Target: a density of 2.43 g/cm³ for NaLiS2 (P3m1), to within 0.07 g/cm³, by varying the share of S replaced by Se. Calculations were done with PBE in Quantum ESPRESSO. We can carry out calculations at 0, 25, 50, 75 and 100 %, and at no other settings.

A first calculation at 0 % yields 1.97 g/cm³. Starting from an extreme setting gave a value below the target. That leaves only the settings on one side, and 50 % comes next, at 2.74 g/cm³. Linearly, the target should lie near 30 %. The closest setting available is 25 %, and it gives 2.38 g/cm³. This is close enough to 2.43 g/cm³, and the search ends after three runs.

Every run mentioned above appears in the table that follows, listed in order of calculation.

| share replaced (%) | density (g/cm³) |
|---|---|
| 0 | 1.97 |
| 50 | 2.74 |
| 25 | 2.38 |